### A computational search of crystals of space group R-3m that contain bismuth for a specified volume per atom

Using PBEsol in VASP 6.6.1, we calculate the volume per atom of 10 crystals of space group R-3m that contain bismuth in sequence until one reaches 32.78 Å³ within 0.80 Å³. The table lists each candidate with its known mean atomic mass.

| candidate | mean atomic mass (u) |
|---|---|
| ZrCdBi2 | 155.4 |
| Bi4Se3 | 153.3 |
| LiBi | 108.0 |
| B6Bi | 39.1 |
| Lu2BiSb | 170.2 |
| Sc2BiP | 82.5 |
| Pd3Bi2O2 | 109.9 |
| Li2Co3BiO8 | 37.7 |
| PbBi | 208.1 |
| Ce2BiSb | 152.7 |

For crystals of space group R-3m that contain bismuth, a larger volume per atom has mostly been found together with a higher mean atomic mass, and the selection relies on this.

Starting with B6Bi, we obtain a volume per atom of 10.63 Å³.

To raise the result, the search moves to a higher mean atomic mass with PbBi (208.1 u), which gives 32.88 Å³.

No further candidates need to be examined, since this crystal meets the tolerance.